For WS2 (single layer), the band gap depends on share of W replaced by Mo. Which value gives 1.688 eV, within 0.002 eV? optB86b-vdW calculations in VASP 6.6.1 decide. Before these calculations, the crystal structures had been relaxed with another method, PBE. For this search, the available settings are 0, 25, 50, 75 and 100 %. Values in between cannot be calculated.

We start at 100 %. The result is 1.681 eV. The first run used the setting at one end of the range. Its result was too low. Only settings on one side remain, so 50 % comes next. It gives 1.716 eV. Between 50 % and 100 % the target is crossed. So the next run is at 75 %. It gives 1.693 eV. So no available setting works. The neighbours 75 % and 100 % bracket 1.688 eV, but both results fall outside the tolerance. 75 % is closest, with 1.693 eV. A straight line through the two results meets the target at roughly 85 %.

Here are the runs, in the order in which they were carried out.

```
share replaced (%)  band gap (eV)
100                         1.681
50                          1.716
75                          1.693
```